At which shear strain between [100] and [001] does the band gap of Pb2SeS (P4/nmm) reach 0.284 eV, within 0.007 eV? This is answered here by calculations with rVV10 in VASP. Keep in mind that runs exist only for 0, +0.75, +1.5 and +2.25 %, so the answer must be one of these settings.

A first calculation at +2.25 % yields 0.240 eV.

Run one used an extreme setting and fell short of the target. With only one direction left to try, +1.5 % came next and gave 0.284 eV.

This is close enough to 0.284 eV to stop, after two runs in total.